## Finding the biaxial strain in the (111) plane that gives Ga4PN3 (P-43m) a set mean nearest-neighbour distance

Task: find the biaxial strain in the (111) plane at which the mean nearest-neighbour distance of Ga4PN3 (P-43m) reaches 2.039 Å within 0.001 Å, using PET-OMAD-S calculations in UPET 0.3.1. Runs can be made at -2, -1, 0, +1 and +2 % only.

At +1 %: 2.036 Å.

Because stretching a crystal usually moves its atoms apart, a value that is too low calls for +2 %. Result: 2.039 Å.

The target of 2.039 Å is met within the tolerance, and the search stops here.